Choosing the strain along [010] under uniaxial stress for TaNbO5 (C2/m) to reach a set volume per atom

We want to find the strain along [010] under uniaxial stress at which TaNbO5 (C2/m) has a volume per atom of 13.66 Å³, allowing a tolerance of 0.02 Å³. The calculations use PBEsol in VASP. Only the settings -3.6, -2.4, -1.2 and 0 % were available for the runs.

The first run, at 0 %, gives 13.78 Å³.

Because stretching a crystal usually gives it more volume, a result that is too high tells us which side of the range to try next. We therefore choose -2.4 % and obtain 13.54 Å³.

From a straight line through the latest two values, the target falls at roughly -1.2 %. Running the nearest setting, -1.2 %, gives 13.66 Å³.

This is within the tolerance of the target, so the search ends here.